Searching among crystals that contain cadmium for a target minimum direct gap

Calculations with optB88-vdW in VASP are used, one candidate at a time, to find which of 9 crystals that contain cadmium has a minimum direct gap of 0.34 eV to within 0.04 eV. Before these calculations, all structures were relaxed with PBE.

For all candidates, the known mean atomic mass is given in the following table.

\begin{tabular}{lr}
\hline
candidate & mean atomic mass (u) \\
\hline
KScCd2F8 (Cm) & 38.40 \\
In2CdTe4 (I-4) & 121.78 \\
Al2CdTe4 (I-4) & 96.68 \\
Zn2CdSe2S (Cm) & 72.20 \\
ZnCd2S3 (I-4m2) & 64.40 \\
Be2CdHgSe4 (P3m1) & 80.86 \\
CdSe (zinc blende) & 95.69 \\
ZnCdTe2 (P3m1) & 108.25 \\
Zn5CdSe3S3 (P3m1) & 64.37 \\
\hline
\end{tabular}

Earlier results for crystals that contain cadmium show that those with a higher mean atomic mass mostly have a smaller minimum direct gap. This guides the choice among the candidates. A first calculation for ZnCd2S3 yields 1.13 eV. With the value too high, Be2CdHgSe4 follows, having a higher mean atomic mass of 80.86 u. It gives 0.53 eV. From a straight line through the last two points, a mean atomic mass of about 86.07 u should meet the target. The nearest candidate left is CdSe, at 95.69 u, giving 0.36 eV. This crystal is therefore the one that was sought.